The question is which of 11 crystals that contain cobalt has a longitudinal speed of sound within 0.09 km/s of 6.19 km/s. PBEsol calculations in VASP 6.6.1 are done for one candidate at a time. Earlier calculations provide the mean nearest-neighbour distance for all candidates, as listed below.

| candidate | structure | mean nearest-neighbour distance (Å) |
|---|---|---|
| MnCo2Ge | Heusler | 2.4478 |
| CoCu | P-3m1 | 2.4299 |
| BeAlCo2 | Heusler | 2.3476 |
| Hf2CoPd | Heusler | 2.7723 |
| HfCo3 | Cu3Au type | 2.5916 |
| Co3NiSi3Ge | R3 | 2.3163 |
| Co3NiSi8 | Pm-3m | 2.3008 |
| Co5Pd | P4/mmm | 2.4416 |
| Al2CoAg | P4/mmm | 2.5400 |
| CoAs | Pnma | 2.2800 |
| TiAlCoAg | P4mm | 2.5460 |

The choice was guided by earlier results for crystals that contain cobalt, in which a larger mean nearest-neighbour distance mostly comes with a lower longitudinal speed of sound.

The first candidate is TiAlCoAg, with a longitudinal speed of sound of 5.53 km/s. Since the value is too low, the next candidate should have a smaller mean nearest-neighbour distance. MnCo2Ge (2.4478 Å) is chosen and gives 6.35 km/s. The value exceeds the target. Next is Al2CoAg, whose mean nearest-neighbour distance is larger, at 2.5400 Å. The result is 5.69 km/s. Based on the results and the rule used to guide the search, the crystal sought should have a mean nearest-neighbour distance between 2.4478 Å and 2.5400 Å. None of the remaining candidates falls within these limits, so the search was stopped. The nearest value came from MnCo2Ge (6.35 km/s).